# Selection of sheets that contain antimony by electron affinity

The search looked for an electron affinity of 4.781 eV, within 0.030 eV, among 15 sheets that contain antimony. Each candidate was calculated in turn in VASP at the r2SCAN+rVV10 level. Values of mean nearest-neighbour distance from earlier calculations were available for all candidates and are given below.

<table>
<tr><th>candidate</th><th>form</th><th>mean nearest-neighbour distance (Å)</th></tr>
<tr><td>GeSnSb4Te8</td><td>2 layers</td><td>3.001</td></tr>
<tr><td>SnBiSbTe4</td><td>2 layers</td><td>3.055</td></tr>
<tr><td>BSb</td><td>single layer</td><td>2.146</td></tr>
<tr><td>BiSbTe2S</td><td>single layer</td><td>2.972</td></tr>
<tr><td>Sb4Se3S3</td><td>single layer</td><td>2.736</td></tr>
<tr><td>GeBiSbTe4</td><td>2 layers</td><td>3.005</td></tr>
<tr><td>PbSb2Te4</td><td>single layer</td><td>3.084</td></tr>
<tr><td>BiSbTeSe2</td><td>single layer</td><td>2.899</td></tr>
<tr><td>Sb4Te3Se3</td><td>2 layers</td><td>2.867</td></tr>
<tr><td>SnSb2Te4</td><td>2 layers</td><td>3.058</td></tr>
<tr><td>Ge2Sb2S5</td><td>parallel, S over a deeper S</td><td>2.668</td></tr>
<tr><td>BiSbTe2Se</td><td>single layer</td><td>3.012</td></tr>
<tr><td>CoSbS3</td><td>single layer</td><td>2.315</td></tr>
<tr><td>Ge2Sb2Se5</td><td>single layer</td><td>2.787</td></tr>
<tr><td>Bi2Sb2Te4SeS</td><td>single layer</td><td>2.962</td></tr>
</table>

For sheets that contain antimony, earlier results indicated that the electron affinity was mostly smaller where the mean nearest-neighbour distance was larger. This rule guided the search.

The search began with BiSbTe2Se, which gave 4.405 eV.

Too low. The search moved to a smaller mean nearest-neighbour distance and chose Ge2Sb2S5, at 2.668 Å, which gave 4.790 eV.

With this result the crystal sought was found, and no further candidates were calculated.